### Tuning the strain along [100] under uniaxial stress to reach a chosen band gap for Si2GeSnO8 (Cmm2)

The exercise asked at which strain along [100] under uniaxial stress the band gap of Si2GeSnO8 (Cmm2) reached 4.01 eV, within 0.01 eV. Calculations with HSE06@PBE in GPAW 26.7.0 were used to answer it. Before these calculations, the crystal structures had been relaxed with PBE. The available settings were -3, -2, -1 and 0 %, and no calculations were made between or beyond them.

The first run, at 0 %, gave 3.98 eV.

With the first run at the end of the available range and its result too low, every remaining candidate lay on one side. We took -1 % next and obtained 4.05 eV. No setting met the target. The results for -1 % and 0 %, two neighbouring settings, bracketed 4.01 eV, but both lay outside the tolerance. The nearest was 0 % at 3.98 eV, and linear interpolation between them put the target at roughly -0.4 %.